Find the shear strain between [0001] and [11-20] for which the band gap of CdSe (wurtzite) equals 1.250 eV, within 0.004 eV. The calculations use LAK and run in VASP 6.6.1. A calculation is possible at 0, +2.25, +4.5 and +6.75 %, but at no other setting.

Start with 0 %. The calculation returns 1.263 eV. Step 2. The value from the first run is too high. That run used an end setting, so all remaining settings lie on one side of it. We take +4.5 % next. The result is 1.207 eV. The target falls between the values at 0 % and +4.5 %. The next setting, +2.25 %, lies between them. It gives 1.243 eV. Compare the neighbouring settings 0 % and +2.25 %. One result lies above 1.250 eV and one below. Neither is within the tolerance, so no setting fits. The nearer result belongs to +2.25 %: 1.243 eV. A straight line between them meets the target at about +1.5 %.